# Identifying a crystal with the required minimum direct gap from among crystals of space group R3m

We require a crystal, from 8 crystals of space group R3m, whose minimum direct gap is 0.413 eV (tolerance 0.100 eV). Each candidate is calculated in turn with SIESTA at the vdW-DF-C09 level. All structures were first relaxed at the PBEsol level. Each candidate's mean atomic mass is known in advance, as shown here.

\begin{tabular}{lr}
\hline
candidate & mean atomic mass (u) \\
\hline
Pb5Te2Se2S & 148.1 \\
Zn2CdHgTe4 & 119.3 \\
AlInB2N4 & 27.4 \\
SiC & 20.0 \\
Si2Ge3 & 54.8 \\
AlGa3AsP3 & 50.5 \\
AlGaB2N4 & 21.8 \\
MgCdGe2O4 & 43.2 \\
\hline
\end{tabular}

Earlier results for crystals of space group R3m show that those with a higher mean atomic mass mostly have a smaller minimum direct gap. This guides the choice of candidates.

1. Starting with AlGaB2N4, the minimum direct gap comes out at 3.775 eV.
2. The value exceeds the target. We therefore moved to Pb5Te2Se2S, whose mean atomic mass is higher at 148.1 u, and obtained 0.506 eV.

The result lies within tolerance of the target of 0.413 eV, so the search closes with this crystal.